This work finds, by MACE-MPA-0 calculations with MACE 0.3.16, the biaxial strain in the (001) plane for which the volume per atom of Si3Ge (C2) equals 21.85 Å³ to within 0.05 Å³. Runs are available at -4.5, -3, -1.5 and 0 % and at no intermediate values.

We start at 0 % and obtain 22.20 Å³. Because stretching a crystal usually gives it more volume, a result that is too high points to -3 % as the next setting. This run gives 21.46 Å³. From a straight line through the two latest results, the target lies near -1.4 %. We use -1.5 %, the closest setting, and obtain 21.82 Å³. This value is within the tolerance, and the search stops here after three runs.